This section finds the number of layers giving WMoSe4 (Pmmn) an electron affinity of 4.002 eV, within 0.020 eV, using PBE calculations in CP2K. Crystal structures were relaxed with PBE+D3(BJ) before these calculations. Runs exist for 1, 2, 3 and 5 layers only. Other settings are not covered.

Starting value: 3.650 eV at 1 layer. 2 layers is run second. The first run used an extreme setting and gave too low a value, which leaves only settings on one side. The value for 2 layers is 3.844 eV. Continuing in the same direction, the run at 3 layers gives 3.934 eV. The previous step was too small. Going further, to 5 layers, gives 4.000 eV. This is within the tolerance, and the search ends.